Among 9 films that contain arsenic, which one reaches an electron affinity of 3.962 eV within 0.030 eV? LDA calculations in PySCF 2.15.1 test one candidate at a time. Structural relaxation preceded these calculations and used PBE.

The band gap of each candidate is known from earlier calculations and is listed below.

| candidate | crystal structure | film | band gap (eV) |
|---|---|---|---|
| Ga5Sb2As3(110) | – | 10 Å, Sb at the surface | 0.3 |
| AlInAs2(11-20) | R3m | 4.2 Å | 1.7 |
| Ga5As3P2(110) | – | 10 Å, P at the surface | 0.8 |
| AlInSbAs(110) | P222_1 | 13.1 Å | 0.8 |
| Al5AsP4(11-20) | R3m | 7.9 Å | 1.3 |
| InAs(110) | zinc blende | 6.6 Å | 0.5 |
| GaAs(110) | – | 10 Å, As at the surface | 0.8 |
| AlIn2As2P(010) | Cm | 4.2 Å | 1.8 |
| BAs(110) | zinc blende | 15.3 Å | 0.4 |

The search is guided by a trend seen in earlier results for films that contain arsenic: where the band gap is larger, the electron affinity is mostly smaller.

The first candidate is GaAs(110), with an electron affinity of 4.230 eV.

The result is too high. A crystal with a larger band gap follows, AlInAs2(11-20) at 1.7 eV, and gives 3.941 eV.

This is the crystal that was looked for, and the search stops here.